### Crystals that contain tungsten: looking for a chosen Debye temperature

The aim is a crystal with a Debye temperature of 266 K, within 20 K, chosen from 15 crystals that contain tungsten. Candidates are calculated one by one with MACE-MPA-0 in MACE 0.3.16.

For each candidate the mean nearest-neighbour distance is already available from earlier calculations. I list them here.

```
candidate,mean nearest-neighbour distance (Å)
Zn3WN4 (P2_1),1.90
Pt2WMo (Pmm2),2.73
Nb2W3C2N3 (P-6m2),2.19
AgW3 (R-3m),2.67
TiNi2W (P4/mmm),2.64
WMo3N4 (Fdd2),2.17
TiWSi2Ge2 (P4mm),2.66
WMo3N4 (Fmm2),2.17
Nb2WCN2 (P-6m2),2.19
WSiGe (Fdd2),2.59
VWC2 (Pmm2),2.14
TiV2W3N6 (Imm2),2.12
TaNbW (Amm2),2.80
VW2Ge6 (C2/m),2.68
VCr2WN4 (P3m1),2.06
```

Earlier results tell me that, for crystals that contain tungsten, the Debye temperature mostly goes down when the mean nearest-neighbour distance goes up. This guides which candidate I try next.

I start with TiNi2W, whose Debye temperature comes out at 359 K. The result is too high. The next candidate should have a larger mean nearest-neighbour distance, so I take TaNbW, with 2.80 Å, and obtain 268 K. The result lies within the tolerance of the target, which makes this the crystal I wanted.